Among 10 crystals of space group I-4, we look for one with a mean nearest-neighbour distance of 1.93 Å within 0.02 Å. LAK calculations in VASP handle one candidate after the other. We already know the mean atomic mass of every candidate, as the following table shows.

| candidate | mean atomic mass (u) |
|---|---|
| Ga2CdSe4 | 81.11 |
| MgZnGe2As4 | 66.83 |
| Al2CdSe4 | 68.89 |
| K2BaGeO4 | 44.02 |
| AlGaCdSe4 | 75.00 |
| WMoPb2O8 | 68.52 |
| Ca2WTeO8 | 43.30 |
| BaSrAgSbO6 | 55.06 |
| Si2Ge4SnPb | 84.07 |
| WPb2TeO8 | 71.15 |

Among crystals of space group I-4, a higher mean atomic mass mostly goes with a larger mean nearest-neighbour distance, according to earlier results. The search uses this to pick candidates.

WPb2TeO8 comes first and gives a mean nearest-neighbour distance of 1.96 Å.

Since the value is too high, we move to a lower mean atomic mass and calculate Al2CdSe4 (68.89 u), which yields 2.45 Å.

Contrary to the rule of thumb, Al2CdSe4 moves the result away from the target, so the mean atomic mass does not tell the whole story. To bring the value down, the next candidate is Ca2WTeO8, with a lower mean atomic mass of 43.30 u. It gives 1.93 Å.

The result falls within the tolerance of the target, so this crystal is the one sought, found after three runs.